Question: which of 15 films with (010) faces has an electron affinity of 3.189 eV, within 0.080 eV? The electron affinity is calculated for one candidate at a time with PBE0@PBE in GPAW. Prior to the calculations, each structure was relaxed with PBEsol. The table below lists the band gap of each candidate, taken from earlier calculations.

```json
[
  {"candidate": "Ga3InP4(010)", "crystal structure": "Cm", "film": "5.9 Å", "band gap (eV)": 1.7},
  {"candidate": "SiGe(010)", "crystal structure": "Ama2", "film": "5.5 Å, H-capped", "band gap (eV)": 3.3},
  {"candidate": "GaIn2As2P(010)", "crystal structure": "Cm", "film": "6.2 Å", "band gap (eV)": 1.7},
  {"candidate": "GaAlN2(010)", "crystal structure": "Pmc2_1", "film": "10.9 Å", "band gap (eV)": 4.3},
  {"candidate": "Na2CdSnSe4(010)", "crystal structure": "C2/m", "film": "8.0 Å", "band gap (eV)": 3.1},
  {"candidate": "CaZnF4(010)", "crystal structure": "Cmmm", "film": "7.1 Å", "band gap (eV)": 8.1},
  {"candidate": "LiGaS2(010)", "crystal structure": "Pna2_1", "film": "11.8 Å", "band gap (eV)": 4.8},
  {"candidate": "ZrHfO4(010)", "crystal structure": "Pc", "film": "10.5 Å", "band gap (eV)": 6.6},
  {"candidate": "AlHO2(010)", "crystal structure": "Pnma", "film": "5.7 Å", "band gap (eV)": 6.9},
  {"candidate": "Nb2O5(010)", "crystal structure": "Pmmn", "film": "12.9 Å", "band gap (eV)": 3.8},
  {"candidate": "Si5Ge(010)", "crystal structure": "Imm2", "film": "17.4 Å, H-capped", "band gap (eV)": 2.0},
  {"candidate": "Al3AsP2(010)", "crystal structure": "Imm2", "film": "11.8 Å", "band gap (eV)": 2.3},
  {"candidate": "CaH2(010)", "crystal structure": "Pnma", "film": "5.3 Å", "band gap (eV)": 4.7},
  {"candidate": "AlGa2N3(010)", "crystal structure": "Immm", "film": "8.3 Å", "band gap (eV)": 2.8},
  {"candidate": "ZnSb(010)", "crystal structure": "Pbca", "film": "7.7 Å", "band gap (eV)": 1.6}
]
```

Earlier results for films with (010) faces show that those with a larger band gap mostly have a smaller electron affinity. This guides the choice of candidates.

1. First up is CaZnF4(010), at 2.402 eV.
2. Since the result falls short, ZrHfO4(010) is chosen for its smaller band gap of 6.6 eV. Result: 2.262 eV.
3. ZrHfO4(010) goes against the rule of thumb, showing that band gap does not fully determine the result. Further candidates follow. With the result too low, the search moves to CaH2(010), whose band gap is 4.7 eV, a smaller value. It yields 0.567 eV.
4. Contrary to the trend, CaH2(010) moves the result away from the target. The search proceeds with band gap as a rough guide only. With the result too low, the search moves to ZnSb(010), whose band gap is 1.6 eV, a smaller value. It yields 3.507 eV.
5. On a linear estimate, the target corresponds to a band gap of about 1.9 eV. Running Si5Ge(010), the closest remaining candidate at 2.0 eV, gives 3.179 eV.

This is the crystal the search was looking for, so it ends here.